## Searching films that contain tungsten for a chosen density of states near the Fermi level

To find a density of states near the Fermi level of 0.54 states/eV per atom, within 0.02 states/eV per atom, among 11 films that contain tungsten, we evaluate the candidates one at a time with r2SCAN in the unnamed code. Earlier calculations supply the mean nearest-neighbour distance for all candidates, and the table below lists them.

| candidate | crystal structure | film | mean nearest-neighbour distance (Å) |
|---|---|---|---|
| NbWCN(11-20) | P3m1 | 7.3 Å | 2.11 |
| Ir3W(10-11) | P6_3/mmc | 16.1 Å | 2.66 |
| Ta8W(100) | I4/mmm | 4.9 Å | 2.71 |
| WMoC(001) | P2_12_12 | 12.0 Å | 2.08 |
| Ta3WMo2(010) | Amm2 | 9.6 Å | 2.61 |
| NbW2Mo(001) | – | 9 Å, Nb at the surface | 2.68 |
| TaW(010) | Cmmm | 6.9 Å | 2.74 |
| WO2(100) | rutile | 7.5 Å | 1.93 |
| W3Mo(010) | Cmmm | 4.5 Å | 2.59 |
| Ti2Ta5W7(100) | – | 11 Å, Ti at the surface | 2.70 |
| NbWO4(100) | Cmmm | 10.5 Å | 1.96 |

The choice follows a trend from earlier results for films that contain tungsten: those with a larger mean nearest-neighbour distance mostly have a higher density of states near the Fermi level.

For the first candidate, Ir3W(10-11), the calculation gives 0.69 states/eV per atom. The value lies above the target, and W3Mo(010), with a smaller mean nearest-neighbour distance of 2.59 Å, comes next. The calculation yields 0.86 states/eV per atom. The result for W3Mo(010) moves away from the target, against the rule of thumb, so the mean nearest-neighbour distance is not all that matters. The search goes on. To bring the result down, the next candidate is NbWCN(11-20), whose mean nearest-neighbour distance of 2.11 Å is smaller. It gives 0.52 states/eV per atom. This meets the target of 0.54 states/eV per atom, so this crystal is the one sought.